The aim is a density of 4.68 g/cm³ for Si3GeO8 (Immm), within 0.02 g/cm³, and the setting to vary is the biaxial strain in the (010) plane. Each run is a PBEsol calculation in the unnamed plane-wave code. Runs are possible at -1.5, 0, +1.5 and +3 %, and at no other settings.

My first calculation is at 0 %. It gives 4.79 g/cm³. The current result is too high. I use the fact that stretching a crystal usually lowers its density, so +1.5 % is the natural next step. It gives 4.67 g/cm³. The result lies within the tolerance of the target, so I am done after two runs.